The mean nearest-neighbour distance of ZnHgS2 (P3m1) is to be brought to 2.4451 Å, within 0.0020 Å, by choice of the biaxial strain in the (11-20) plane. Runs at several settings are calculated with PET-OMat-S in UPET. The runs are restricted to 0, +1, +2 and +3 %.

A starting run at +3 % yields 2.4679 Å. It is known that stretching a crystal usually moves its atoms apart. With the current value too high, the search was therefore moved to +1 %, which gave 2.4447 Å. This result is accepted, as it falls within the tolerance of the target. The search required two runs.